We want to find, among 14 crystals of space group P6/mmm, one whose shear modulus is 65.0 GPa to within 8.0 GPa. Each candidate is calculated in turn with PET-OMAD-S in UPET. The table below collects the formation energy for every candidate, taken from earlier calculations.

```
candidate,formation energy (eV/atom)
TiB2,-1.13
LaIn3Si2,0.02
Hf3TaB8,-0.98
SrZn5,-0.22
CaCu5,-0.11
Hf3TiB8,-1.05
TaSi2,-0.06
SrGa2,-0.51
HfNb3B8,-0.86
RbIn3Se2,-0.33
BaSrCd10,-0.25
BaLaAl2Si2,-0.37
LiZn2,-0.17
BaSrGa10,-0.27
```

For crystals of space group P6/mmm, earlier results suggest that the formation energy and the shear modulus mostly move in opposite directions, so those with a higher formation energy tend to have a lower shear modulus. This guides the choice.

The first candidate is Hf3TaB8, and its shear modulus comes out as 205.7 GPa.

The target lies below this value. The next crystal should have a higher formation energy, and RbIn3Se2, at -0.33 eV/atom, is chosen. Its result is 5.0 GPa.

A linear estimate based on the last two results points to a formation energy of about -0.52 eV/atom. Among the candidates still open, SrGa2 (-0.51 eV/atom) is nearest, giving 27.1 GPa.

The linear estimate from the last two results is a formation energy of about -0.82 eV/atom, so we take HfNb3B8, whose formation energy of -0.86 eV/atom is nearest among those left. It gives 192.4 GPa.

The search is closed without a match. In the course of four runs, the computed results and the search rule together indicated that the crystal we want should have a formation energy between -0.86 eV/atom and -0.51 eV/atom, yet none of the candidates still left to try has a formation energy in that span. The closest we came was with SrGa2, at 27.1 GPa.